Which pressure brings the lattice parameter a of Si5Ge (P3m1) to 3.8288 Å, within 0.0020 Å? Calculations with Tersoff in LAMMPS can answer this. No settings other than 0, 1, 2 and 3 GPa can be used for the runs.

At 0 GPa, the calculation gives 3.8671 Å. At this point the result is too high. It is known that pressure usually shortens the lattice parameters, so the search moves to 2 GPa. This gives 3.8409 Å. Linearly, the target would be reached at about 2.9 GPa. The nearest setting available is 3 GPa, and it yields 3.8287 Å. That is close enough to the target of 3.8288 Å, and the search concludes after three runs.

For reference, the table below lists all runs described above, in the order in which they were made.

<table>
<tr><th>pressure (GPa)</th><th>a (Å)</th></tr>
<tr><td>0</td><td>3.8671</td></tr>
<tr><td>2</td><td>3.8409</td></tr>
<tr><td>3</td><td>3.8287</td></tr>
</table>